The question is at what biaxial strain in the (0001) plane the strain normal to the plane of Hf3CN2 (P-3m1) equals 0.825 %, give or take 0.100 %. Each run is a PET-MAD-S 1.6 calculation in UPET. The available settings are -1.6, -0.8, +0.8 and +1.6 %, and no others.

Run one is at −0.8 % and yields 0.600 %. We are too low at the moment. Since a crystal that is stretched in a plane usually gets thinner across it, −1.6 % is the sensible next step. It comes out at 1.200 %. Between −1.6 % and −0.8 % there are no other settings, and the target of 0.825 % lies between their results. Neither result is within the tolerance, so no setting fits. The best we have is −0.8 %, giving 0.600 %. A linear estimate places the target near −1.10 %.